**A search over strain along [001] under uniaxial stress for a target transverse strain of Ti4PtSi3 (Pm)**

We want to find the strain along [001] under uniaxial stress at which the transverse strain of Ti4PtSi3 (Pm) reaches 1.05 %, within 0.10 %. To answer this, we run calculations with PBE in VASP. The calculations are possible at -3, -1.5, +1.5 and +3 % and at no other setting.

The first run, at +3 %, gives -0.98 %. So far the result is too low. We know that a crystal that is stretched in one direction usually shrinks across it. This points to +1.5 %, which yields -0.49 %.

A straight line through the last two runs reaches the target at about -3.2 %. The nearest available setting is -3 %, which gives 1.04 %. This lies within the tolerance of the target, so the search ends after three runs.